The aim here is to find the biaxial strain in the (001) plane at which the volume per atom of GaCuI4 (I-4) reaches 35.79 Å³, to within 0.04 Å³. This was done with calculations using PBEsol in GPAW. Because the available runs cover just 0, +0.75, +1.5 and +2.25 %, the question can only be answered to the resolution of these settings.

I started at +2.25 %, which gives 36.68 Å³. It is known that stretching a crystal usually gives it more volume. As the result up to this point was too high, this pointed towards +1.5 %, which gave 36.38 Å³. A linear estimate from the last two runs puts the target at roughly +0.02 %, so the next run was at 0 %, the closest setting available. It gives 35.78 Å³. This is within the tolerance: 0 % gives 35.78 Å³, so three runs were enough to reach 35.79 Å³.